Si3GeO8 (C2/m): the biaxial strain in the (100) plane that gives a wanted volume per atom

Question: which biaxial strain in the (100) plane gives Si3GeO8 (C2/m) a volume per atom of 8.349 Å³, to within 0.020 Å³? Runs with the unnamed plane-wave code at the PBEsol level settle it. The possible settings are -1, 0, +1 and +2 %, and no others.

The run at 0 % comes first and gives 8.227 Å³.

Because stretching a crystal usually gives it more volume, a result that is too low points to +2 %. That run gives 8.403 Å³.

From a straight line through the last two runs, the estimate is +1.4 %. The run at +1 %, nearest to it, gives 8.313 Å³.

The search ends without a match. The target, 8.349 Å³, lies between the results for the neighbouring settings +1 % and +2 %, yet both miss it by more than the tolerance. +1 % comes closest, at 8.313 Å³. Linear interpolation puts the target near +1.4 %.